Among 13 films that contain lead, one with a band gap within 0.070 eV of 1.712 eV is sought. Calculations with PBE in VASP 6.6.1 are run for one candidate at a time.

From earlier calculations, the candidates have the following values of the mean nearest-neighbour distance.

```json
[
  {"candidate": "Pb3SeS2(110)", "crystal structure": "I4/mmm", "film": "9.1 Å", "mean nearest-neighbour distance (Å)": 2.943},
  {"candidate": "CaTiBePb2(100)", "crystal structure": "P4/nmm", "film": "4.5 Å", "mean nearest-neighbour distance (Å)": 2.723},
  {"candidate": "Na2MgPb(10-10)", "crystal structure": "P6_3/mmc", "film": "13.4 Å", "mean nearest-neighbour distance (Å)": 3.108},
  {"candidate": "Ba2PbO4(001)", "crystal structure": "I4/mmm", "film": "20.1 Å", "mean nearest-neighbour distance (Å)": 2.329},
  {"candidate": "Pb3TeSe2(100)", "crystal structure": "Immm", "film": "8.9 Å", "mean nearest-neighbour distance (Å)": 2.924},
  {"candidate": "HfPbS3(010)", "crystal structure": "Pnma", "film": "5.7 Å", "mean nearest-neighbour distance (Å)": 2.472},
  {"candidate": "HgPtPb4(100)", "crystal structure": "I422", "film": "7.6 Å", "mean nearest-neighbour distance (Å)": 2.891},
  {"candidate": "Pb5Se4S(010)", "crystal structure": "Immm", "film": "12.4 Å", "mean nearest-neighbour distance (Å)": 2.869},
  {"candidate": "PbSnS2(10-10)", "crystal structure": "R-3m", "film": "6.0 Å", "mean nearest-neighbour distance (Å)": 2.657},
  {"candidate": "Sr2Ag2PbAs(11-20)", "crystal structure": "P-6m2", "film": "9.4 Å", "mean nearest-neighbour distance (Å)": 2.867},
  {"candidate": "Pb2SeS(110)", "crystal structure": "P4/mmm", "film": "12.0 Å", "mean nearest-neighbour distance (Å)": 2.811},
  {"candidate": "CdPb3S4(11-20)", "crystal structure": "R-3m", "film": "8.3 Å", "mean nearest-neighbour distance (Å)": 2.677},
  {"candidate": "Mg2Pb(110)", "crystal structure": "antifluorite", "film": "19.6 Å", "mean nearest-neighbour distance (Å)": 2.971}
]
```

Earlier results for films that contain lead show that those with a larger mean nearest-neighbour distance mostly have a smaller band gap. This guides the choice of candidates.

1. Starting with Na2MgPb(10-10), the calculation gives 0.000 eV.
2. The result falls short of the target. Moving to a smaller mean nearest-neighbour distance, the next candidate is HfPbS3(010) (2.472 Å), which gives 1.729 eV.

That makes it the crystal sought, and the search stops after two runs.